We want the share of In replaced by Al that brings the volume per atom of GaIn4As5 (Cm) to 22.965 Å³. A deviation of up to 0.200 Å³ is accepted. The runs use PBEsol, in VASP. We can only run the calculations at 0, 37.5, 50, 75 and 100 %.

Run one, at 50 %, returns 24.841 Å³. That is too high. A second point is needed to see the trend. At 100 % the value is 22.877 Å³. The result falls within the tolerance. No further runs are needed.